The aim is to find, among 13 crystals of three elements, one with a refractive index of 4.53 to within 0.10. Each candidate is calculated in turn with AK13 in VASP 6.6.1. The crystal structures had been relaxed with r2SCAN before these calculations.

For each candidate, the minimum direct gap is known from earlier calculations and is shown below.

```
candidate	minimum direct gap (eV)
CaAl2C2 (P-3m1)	2.49
NbRuAs (half-Heusler)	1.76
ScNbO4 (P2/c)	3.81
ScSbO4 (Cmmm)	2.59
Ca2ZnO3 (P-3m1)	4.54
TiIrSb (half-Heusler)	1.86
Mg3BN3 (P4/mmm)	1.95
ScPO4 (Cmmm)	2.20
Ca2MgO3 (P-3m1)	5.84
NbRuBi (half-Heusler)	1.58
NbRuP (half-Heusler)	1.71
HfCdO3 (R-3)	4.50
Ca2CdO3 (P-3m1)	3.86
```

Candidates are chosen using a trend seen in earlier results for crystals of three elements. Those with a larger minimum direct gap mostly show a lower refractive index.

The first result, for Mg3BN3, is 2.04. Since the value is below the target, we turn to NbRuBi, with a smaller minimum direct gap of 1.58 eV. It returns 4.92. A linear estimate from the last two results gives a minimum direct gap of about 1.63 eV. The closest remaining candidate is NbRuP, at 1.71 eV, which yields 4.53. That meets the target of 4.53 within the tolerance. The search ends here, after three runs.